**The net spin moment per atom across crystals of space group Pmmm that contain nickel: finding a match**

Here the question is which crystal among 9 crystals of space group Pmmm that contain nickel reaches a net spin moment per atom of 1.131 μB, within 0.030 μB. We calculate the net spin moment per atom candidate by candidate with WC in SIESTA. The following table shows the mean nearest-neighbour distance for each candidate, as obtained in earlier calculations.

\begin{tabular}{lr}
\hline
candidate & mean nearest-neighbour distance (Å) \\
\hline
FeCoNiPd & 2.53 \\
MnFe2Ni8Pt & 2.47 \\
FeNi3 & 2.46 \\
MnFe2CoNi8 & 2.46 \\
MnFeCoNi & 2.45 \\
BaSrCoNiO5 & 2.04 \\
Ni3Pt & 2.47 \\
FeCoNiPt & 2.55 \\
MnFe2Ni8Pd & 2.47 \\
\hline
\end{tabular}

We can guide the search with a trend seen in earlier results for crystals of space group Pmmm that contain nickel: where the mean nearest-neighbour distance is larger, the net spin moment per atom is mostly larger as well.

The calculation for MnFe2Ni8Pd, our first candidate, yields 1.221 μB. Since we are above the target, the next candidate should have a smaller mean nearest-neighbour distance. We choose MnFeCoNi, whose mean nearest-neighbour distance is 2.45 Å, and get 1.127 μB. This matches the target of 1.131 μB, so the search stops after two runs.